### Finding the biaxial strain in the (001) plane that gives W5Se4S6 (Cm) a chosen density

For W5Se4S6 (Cm), what biaxial strain in the (001) plane gives a density of 8.52 g/cm³ within 0.02 g/cm³? Calculations with r2SCAN+D3(BJ), done in VASP, will tell us. The available settings are -2.4, -1.6, -0.8 and 0 %. Any answer therefore has to be one of these values.

We begin at 0 % and obtain 8.31 g/cm³.

The result so far is too low. Since stretching a crystal usually lowers its density, the next setting should lie on the side that corrects this, so we ran -1.6 %, which gave 8.48 g/cm³.

The last step went the right way, but not far enough, so we go further, to -2.4 %. This gives 8.57 g/cm³.

We were not able to reach the target within the tolerance. It lies between the results for -2.4 % and -1.6 %, two neighbouring settings, and no setting exists between them. The best we can report is -1.6 %, with 8.48 g/cm³. A linear estimate places the target of 8.52 g/cm³ at about -1.96 %.